# Which thickness of a hydrogen-capped film with (110) faces gives C (diamond) the wanted minimum direct gap

This entry tracks a search over thickness of a hydrogen-capped film with (110) faces for C (diamond). The target is a minimum direct gap of 5.131 eV within 0.010 eV, and each run uses GLLB-SC in GPAW 26.7.0. The geometries used here come from an earlier relaxation with PBEsol. Runs can be done at 5, 10.1, 15.1 and 20.1 Å only.

Starting point 5 Å yields 5.438 eV.

With the starting run at the edge of the range and its value too high, all remaining candidates lie on one side. Result for 15.1 Å: 5.103 eV.

The target lies between the results at 5 Å and 15.1 Å, so the next run is at 10.1 Å, between the two. It gives 5.135 eV.

That is within tolerance, so the search stops here.